Finding the share of Ti replaced by Zr that gives MgTi2O5 (Cmcm) a chosen transverse speed of sound

At which share of Ti replaced by Zr does the transverse speed of sound of MgTi2O5 (Cmcm) reach 4.37 km/s, within 0.02 km/s? This section answers the question with rigid-ion Morse calculations in LAMMPS 22 Jul 2025. Calculations are available at 25, 50, 75 and 100 % and at no other settings.

A first calculation at 75 % yields 4.15 km/s.

This is too low, and a single run does not show which way to go. So a second run is made at 25 %. It gives 4.38 km/s. Since this is close enough to 4.37 km/s, the search is complete.